## Search among crystals that contain germanium for a target density

We look for a crystal among 10 crystals that contain germanium with a density of 4.18 g/cm³, to within 0.10 g/cm³. Each run covers one candidate, with r2SCAN in VASP. The mean atomic mass is available for all candidates:

```
candidate          mean atomic mass (u)
Ti2SiGeO8 (Imm2)                  27.04
TiGeO4 (Cmmm)                     30.75
Zr6TiGeO16 (C2)                   38.49
Mg3GeO4 (Cmmm)                    26.19
Ge6TeSe5 (Cm)                     79.85
ZrTiGe (R3m)                      70.57
Co4SiGe3 (Pm)                     60.21
GeC3O8 (C2)                       19.72
HfGe5Pb4 (I-4)                   137.04
Ti3WSi2Ge2 (Pmm2)                 66.11
```

Among crystals that contain germanium, a higher mean atomic mass has mostly gone with a higher density in earlier results, and the choice follows this. The first calculation, for Ge6TeSe5, gives 5.40 g/cm³. Above target. The next candidate, Zr6TiGeO16, has a lower mean atomic mass of 38.49 u and gives 5.78 g/cm³. Zr6TiGeO16 breaks the rule of thumb, moving the result away from the target. So mean atomic mass is not all that counts, and the search goes on. Since the value is too high, we pick GeC3O8, whose mean atomic mass is lower at 19.72 u. The result is 3.70 g/cm³. Linear estimate from the last two results: mean atomic mass about 24.05 u. Nearest remaining: Mg3GeO4, with 26.19 u, giving 4.19 g/cm³. This crystal fits the target within tolerance, so the search stops here.